Selecting from crystals of four elements by formation energy

Among 8 crystals of four elements, a crystal with a formation energy of −1.287 eV/atom, within 0.080 eV/atom, was sought. Candidates were calculated one after another with PBE in CP2K.

Before the search, the mean nearest-neighbour distance of every candidate was available from earlier work, and these values were tabulated as follows.

```
candidate,structure,mean nearest-neighbour distance (Å)
AlIn3Sb3P,Pmm2,2.7220
Sr2NbGaO6,Fm-3m,2.1640
LiZr2PO6,P4/mmm,2.2069
ZnGeAsP,I2_12_12_1,2.4134
Sc4AlInN6,Cmmm,2.1778
YPd3I2N2,Cc,2.2229
ZnPbSbP,Pmm2,2.5711
Si20Ge2SnPb,P1,2.3941
```

Earlier results for crystals of four elements showed that those with a larger mean nearest-neighbour distance mostly had a higher formation energy, and this guided the choice of candidates.

1. The search began with Si20Ge2SnPb, which gave 0.099 eV/atom.
2. The result was too high. A candidate with a smaller mean nearest-neighbour distance was therefore chosen, Sr2NbGaO6 at 2.1640 Å, and it gave −2.674 eV/atom.
3. From the last two results, a straight line suggested a mean nearest-neighbour distance of about 2.2791 Å. Among those left, YPd3I2N2 was nearest at 2.2229 Å, and its result was −0.203 eV/atom.
4. A linear estimate from the last two results put the target near a mean nearest-neighbour distance of 2.1971 Å. The closest remaining candidate was LiZr2PO6 (2.2069 Å), which gave −1.911 eV/atom.

The closest value obtained was −1.911 eV/atom, for LiZr2PO6. The results up to that point, read together with the rule used to choose candidates, indicated that the wanted crystal would have a mean nearest-neighbour distance between 2.2069 Å and 2.2229 Å. Because no remaining candidate had a mean nearest-neighbour distance within that range, the search was concluded after four runs without a match.